We look for a crystal with a surface energy of 0.35 J/m², give or take 0.07 J/m², among 12 films with (0001) faces. The calculations use MEAM in LAMMPS 22 Jul 2025 and are done for one candidate at a time. From earlier calculations we already know the mean nearest-neighbour distance of every candidate. These values are collected in the following table.

| candidate | crystal structure | film | mean nearest-neighbour distance (Å) |
|---|---|---|---|
| Fe4CoNi2(0001) | R-3m | 17.2 Å | 2.424 |
| Cu(0001) | hcp | 22.7 Å | 2.538 |
| Ti(0001) | P6/mmm | 7.5 Å | 2.756 |
| CoCu2(0001) | P-3m1 | 19.0 Å | 2.525 |
| Al(0001) | hcp | 11.7 Å | 2.833 |
| LiMg2(0001) | P6_3/mmc | 15.1 Å | 3.014 |
| Al3Ni2(0001) | P-3m1 | 14.8 Å | 2.442 |
| Rh(0001) | hcp | 17.5 Å | 2.682 |
| CoNi3(0001) | P6_3/mmc | 6.0 Å | 2.464 |
| Co(0001) | P6_3/mmc | 9.9 Å | 2.462 |
| Li(0001) | hcp | 5.1 Å | 2.934 |
| MnFe2Ni9(0001) | P-3m1 | 12.1 Å | 2.482 |

For films with (0001) faces, earlier results suggest that the surface energy tends to be lower when the mean nearest-neighbour distance is larger. We let this guide the search.

A calculation for Co(0001) comes first and yields 2.10 J/m². Since the value is too high, we look for a larger mean nearest-neighbour distance. Li(0001), at 2.934 Å, gives 0.36 J/m². The result fits the target of 0.35 J/m², so this is the crystal we wanted. In all, the search took two runs.